Goal: find the strain along [001] under uniaxial stress at which ScTaO4 (Pnc2) has a density of 6.996 g/cm³ within 0.005 g/cm³, using PBEsol calculations in the unnamed plane-wave code. Sampling is restricted to -1.6, -0.8, 0, +0.8 and +1.6 %, with nothing in between.

A first calculation at 0 % returns 6.950 g/cm³. So far the result is too low. Because stretching a crystal usually lowers its density, the search turns to -0.8 %. The run there gives 6.974 g/cm³.

Drawing a straight line through the last two points puts the target near -1.53 %, so -1.6 % comes next and gives 6.998 g/cm³. The target of 6.996 g/cm³ is met within the tolerance, and the search is complete after three runs.